AgO (P4_2/mmc): matching a target mean nearest-neighbour distance through the biaxial strain in the (001) plane

The task was to find the biaxial strain in the (001) plane that brought the mean nearest-neighbour distance of AgO (P4_2/mmc) to 2.1305 Å, within 0.0005 Å. Each run was an r2SCAN calculation done in VASP 6.6.1. We could only run calculations at -1.6, -0.8, 0, +0.8 and +1.6 %, so we limited the search to these settings.

At −0.8 %, the first calculation gave 2.1285 Å. We were too low at this stage. Since stretching a crystal usually moves its atoms apart, we moved to +0.8 %, on the side that should correct this. That run gave 2.1334 Å. From the last two points, a straight line gave about −0.15 % for the target. The nearest available setting was 0 %. It gave 2.1308 Å. This met the target of 2.1305 Å within the tolerance, so we stopped.